We search 10 crystals that contain nitrogen for one with a band gap of 3.691 eV, within 0.100 eV. Each candidate is calculated separately with r2SCAN+rVV10 in VASP 6.6.1. All crystal structures had been relaxed with PBEsol before these calculations. The mean atomic mass of each candidate is already known:

```
candidate     structure  mean atomic mass (u)
YSc3InN5            R3m                    41
Ti4CN3             Pmmm                    31
Al2GaN3          P6_3mc                    28
YSc2In2N5          Immm                    48
TaNbCN               P3                    75
HfRuWN3            I4mm                    84
ZrNF       half-Heusler                    41
InAlN2               Cm                    42
Si5GeN8             I-4                    23
TaVN2             P-6m2                    65
```

Earlier results show a trend for crystals that contain nitrogen. A higher mean atomic mass usually comes with a smaller band gap. We choose candidates with this in mind. We start with HfRuWN3, which gives 0.000 eV. This is too low, so we pick a crystal with a lower mean atomic mass: ZrNF, at 41 u. It gives 3.692 eV. This crystal is the one we were looking for.